Calculations with G0W0@PBE in VASP are used to track down the biaxial strain in the (010) plane at which the minimum direct gap of SiGe3O8 (P2/m) comes to 4.32 eV, allowing a margin of 0.02 eV. The crystal structures used here had previously been brought to equilibrium with PBEsol. Because runs can only be performed at 0, +0.8, +1.6 and +2.4 %, the question comes down to choosing among these settings.

The first run, at +2.4 %, gives 4.00 eV. Since the opening run was already at an extreme setting and fell short, the search could only move in one direction from there. It turned next to +1.6 %, which yields 4.09 eV. A linear estimate from the last two runs points to roughly −0.44 %, so the next run uses the nearest available setting, 0 %, and yields 4.33 eV. This result is close enough to the target of 4.32 eV, and the search stops.